The aim is to find the pressure at which TiC (rock salt) has a density of 5.211 g/cm³, to within 0.008 g/cm³. Calculations were performed with LDA using CP2K. Calculations are available only at the following settings: 0, 3, 6 and 9 GPa.

Starting at 0 GPa, the value obtained is 5.156 g/cm³. As pressure raises the density, and the value obtained so far was too low, the search continued with 6 GPa. The result was 5.260 g/cm³. On a straight line through the last two results, the target lies at approximately 3.2 GPa. At 3 GPa, the closest available setting, the value is 5.209 g/cm³. The result is close enough to 5.211 g/cm³, so no further runs are needed. The search took three runs.

The table below summarises the runs described above, listed in the sequence in which they were made.

| pressure (GPa) | density (g/cm³) |
|---|---|
| 0 | 5.156 |
| 6 | 5.260 |
| 3 | 5.209 |